## Which of the crystals of space group Fm-3m comes closest to a target density

Among 10 crystals of space group Fm-3m, which one reaches a density of 7.947 g/cm³, within 0.300 g/cm³? Candidates are calculated one by one with r2SCAN in the unnamed plane-wave code.

The mean atomic mass is already known for every candidate, as listed below.

```json
[
  {"candidate": "Cu6PdPt", "mean atomic mass (u)": 85.3},
  {"candidate": "GaCu7", "mean atomic mass (u)": 64.3},
  {"candidate": "K2SnCl6", "mean atomic mass (u)": 45.5},
  {"candidate": "BaMnF6", "mean atomic mass (u)": 38.3},
  {"candidate": "SrMnF6", "mean atomic mass (u)": 32.1},
  {"candidate": "Fe7Ni", "mean atomic mass (u)": 56.2},
  {"candidate": "Cs2LiLaI6", "mean atomic mass (u)": 117.3},
  {"candidate": "Sc6Al2CN", "mean atomic mass (u)": 35.0},
  {"candidate": "CaMnF6", "mean atomic mass (u)": 26.1},
  {"candidate": "Sr2GaOsO6", "mean atomic mass (u)": 53.1}
]
```

For crystals of space group Fm-3m, earlier results suggest that a higher mean atomic mass usually comes with a higher density, so the choice follows that trend. Starting with Sc6Al2CN, the result is 3.292 g/cm³. Too low. Moving to a higher mean atomic mass, the next candidate is Cu6PdPt at 85.3 u, giving 11.393 g/cm³. A straight line through the last two results puts the target at a mean atomic mass of about 63.9 u. Of those left, GaCu7 comes nearest (64.3 u), and it gives 9.051 g/cm³. The last two results, joined by a straight line, reach the target at a mean atomic mass of about 54.4 u. So next is Sr2GaOsO6, with 53.1 u, giving 7.352 g/cm³. Drawing a straight line through the last two points, the target sits near a mean atomic mass of 57.0 u. The closest remaining candidate is Fe7Ni at 56.2 u, which gives 7.842 g/cm³. With that, the search is over, since this crystal meets the target within tolerance.